Among 8 crystals that contain niobium, one is sought with a longitudinal speed of sound of 4.6 km/s, within 0.1 km/s. Since each longitudinal speed of sound must be calculated with PBEsol in the unnamed plane-wave code, the candidates are taken one by one. The mean nearest-neighbour distance of each candidate is known from earlier calculations and is listed in the following table.

| candidate | mean nearest-neighbour distance (Å) |
|---|---|
| TiTa2NbN4 (Pmm2) | 2.1905 |
| ZrNbCN (P3m1) | 2.2289 |
| TaNbMo2 (Cmmm) | 2.7406 |
| Y2TaNbO8 (C2) | 1.9566 |
| NbAl5Rh4 (P4/mmm) | 2.5924 |
| TaNb (P4/nmm) | 2.8330 |
| NbNi4P2 (P4_2/mnm) | 2.2544 |
| NbMo (Cmmm) | 2.7531 |

For crystals that contain niobium, earlier results indicate that a larger mean nearest-neighbour distance mostly goes with a lower longitudinal speed of sound, and the choice of candidates is guided by this. We begin with TiTa2NbN4, which gives 7.5 km/s. Since the value lies above the target, TaNb follows, with its larger mean nearest-neighbour distance of 2.8330 Å. It yields 4.6 km/s. With this value the target of 4.6 km/s is met within the tolerance, and this crystal is taken as the one sought.